### Screening films with (110) faces by ionisation energy

Candidates: 9 films with (110) faces. Target ionisation energy: 5.030 eV, within 0.100 eV. Method: LDA in GPAW, one candidate at a time. These calculations start from structures relaxed with PBE.

Known values of the band gap, from earlier calculations, are as follows:

| candidate | crystal structure | film | band gap (eV) |
|---|---|---|---|
| Ga2SbP(110) | – | 9 Å, P at the surface | 0.256 |
| Na2Te(110) | antifluorite | 12.9 Å | 1.806 |
| LiAgF2(110) | Pmn2_1 | 8.5 Å | 1.636 |
| HfSiO4(110) | I4_1/amd | 7.0 Å | 3.973 |
| Si5S8O2(110) | – | 10 Å, O at the surface | 3.041 |
| GaAs(110) | – | 10 Å, As at the surface | 0.791 |
| Pb5Se3S2(110) | C2/m | 16.4 Å | 0.863 |
| SiGe(110) | zinc blende | 5.9 Å, H-capped | 1.555 |
| GeSn(110) | zinc blende | 11.0 Å, H-capped | 0.198 |

The choice is guided by earlier results for films with (110) faces. There, a larger band gap usually means a higher ionisation energy. The first candidate is GaAs(110). Its ionisation energy comes out at 5.167 eV. The result exceeds the target. So the search moves to a smaller band gap, picking Ga2SbP(110) (0.256 eV). The result is 5.091 eV. This is the crystal that was looked for. The search took two runs.